The pressure required for a prescribed volume per atom in CoSn (P6/mmm)

For CoSn (P6/mmm), I determine with optB88-vdW calculations in VASP 6.6.1 the pressure at which the volume per atom comes to 15.179 Å³ within 0.090 Å³. For this question I was limited to 0, 5, 10 and 20 GPa.

At 5 GPa, the first calculation yields 16.446 Å³. At this point my result was too high. It is known that pressure lowers the volume per atom, so the next setting I chose was 10 GPa, and it yielded 15.951 Å³.

From a linear estimate based on the last two runs, I expect the target near 17.8 GPa. I run the closest available setting, 20 GPa, and obtain 15.160 Å³. The result agrees with 15.179 Å³ within the tolerance, which concluded the search. In total I made three runs.

The runs are summarized below in the order in which they were made.

| pressure (GPa) | volume per atom (Å³) |
|---|---|
| 5 | 16.446 |
| 10 | 15.951 |
| 20 | 15.160 |